For CaLiMg2 (P4/mmm), the mean nearest-neighbour distance should reach 3.185 Å, give or take 0.003 Å. The setting varied is the biaxial strain in the (001) plane, and each run uses PBE in VASP 6.6.1. Runs are available only at the following settings: 0, +1.2, +2.4 and +3.6 %.

A first run at +2.4 % yields 3.170 Å. So far the result is too low. It is known that stretching a crystal usually moves its atoms apart, which points the search toward +3.6 %. That run gives 3.187 Å. That is within the tolerance, so the search ends here. By interpolation between the runs, 3.185 Å exactly corresponds to about +3.46 %.